**Finding the biaxial strain in the (0001) plane at which ZrTi2MoN4 (R3m) reaches a given mean nearest-neighbour distance**

This search looked for the biaxial strain in the (0001) plane that brought the mean nearest-neighbour distance of ZrTi2MoN4 (R3m) to 2.148 Å, with a tolerance of 0.001 Å, using r2SCAN in VASP. The workflow allowed runs at -1.5, -1, -0.5 and 0 % and at no other settings.

At 0 %, the first run gave 2.154 Å.

The run left the value too high. As stretching a crystal usually moves its atoms apart, the setting was moved to -1 %, and the result was 2.143 Å.

The last two runs, joined by a straight line, pointed to about -0.55 %. At -0.5 %, the closest available setting, the result was 2.148 Å.

The result lay close enough to the target of 2.148 Å, so the search stopped here.